# Looking among crystals of space group I-4m2 that contain arsenic for one with a given maximum zone-centre phonon frequency without LO shift

Out of 9 crystals of space group I-4m2 that contain arsenic, which one has a maximum zone-centre phonon frequency without LO shift of 353 cm⁻¹ within 7 cm⁻¹? Candidates are calculated one at a time with PBEsol in VASP to answer this.

The table below lists the bulk modulus for each candidate, taken from earlier calculations.

<table>
<tr><th>candidate</th><th>bulk modulus (GPa)</th></tr>
<tr><td>AlGa2As2P</td><td>75.2</td></tr>
<tr><td>Al2GaBiAs2</td><td>59.2</td></tr>
<tr><td>In3As2N</td><td>72.0</td></tr>
<tr><td>Al2BSb2As</td><td>71.6</td></tr>
<tr><td>Al2GaAs2P</td><td>76.1</td></tr>
<tr><td>Ga2BAsP2</td><td>97.8</td></tr>
<tr><td>Al5As4P</td><td>75.1</td></tr>
<tr><td>AlIn4As5</td><td>58.2</td></tr>
<tr><td>Al5Sb3As2</td><td>59.9</td></tr>
</table>

For crystals of space group I-4m2 that contain arsenic, earlier results show that the maximum zone-centre phonon frequency without LO shift is mostly higher where the bulk modulus is higher, so the search follows that trend. Al2GaAs2P was calculated first and gives a maximum zone-centre phonon frequency without LO shift of 413 cm⁻¹. Being too high, this calls for a candidate with a bulk modulus that is lower. Al2BSb2As, at 71.6 GPa, gives 520 cm⁻¹. This is a step away from the target for Al2BSb2As, which the rule of thumb did not predict, so the bulk modulus is not the whole story. The search continues with the remaining candidates. As the result lies above the target, the search continues with AlIn4As5, where the bulk modulus is lower at 58.2 GPa, and obtains 338 cm⁻¹. Following a linear estimate based on the last two results, a bulk modulus near 59.3 GPa should hit the target. Among the candidates left, Al2GaBiAs2 (59.2 GPa) is nearest and gives 353 cm⁻¹. Since this meets the target value 353 cm⁻¹, the search is finished.